# Tuning the maximum zone-centre phonon frequency without LO shift of Mo2Te3S (single layer) by biaxial strain in its plane

At which biaxial strain in its plane does the maximum zone-centre phonon frequency without LO shift of Mo2Te3S (single layer) come to 380.6 cm⁻¹? The answer is found by calculations with LDA in the unnamed plane-wave code. A deviation of up to 1.0 cm⁻¹ is accepted. Runs are possible only at the following settings: 0, +1.2, +2.4 and +4.8 %.

The starting setting is +4.8 %. The calculated value there is 364.1 cm⁻¹. The first run used the setting at one end of the range, and its value is too low. Only settings on one side of it remain. The next run uses +1.2 %. It gives 380.3 cm⁻¹. The target of 380.6 cm⁻¹ is reached within the tolerance. The search stops after two runs.